### Tuning the lattice parameter a of Ta2O5 (Pbam): a search over share of Ta replaced by Nb

Runs with r2SCAN in VASP are used to determine the share of Ta replaced by Nb at which Ta2O5 (Pbam) has a lattice parameter a of 5.629 Å, within 0.003 Å. Runs can be carried out at 0, 25, 50, 75 and 100 %, and nowhere in between.

A first run at 0 % yields 5.642 Å. A value above the target from the first run, taken at an end of the range, leaves only one direction open. Next in that direction is 25 %, with a result of 5.627 Å. As this is within the tolerance around the target, the search ends.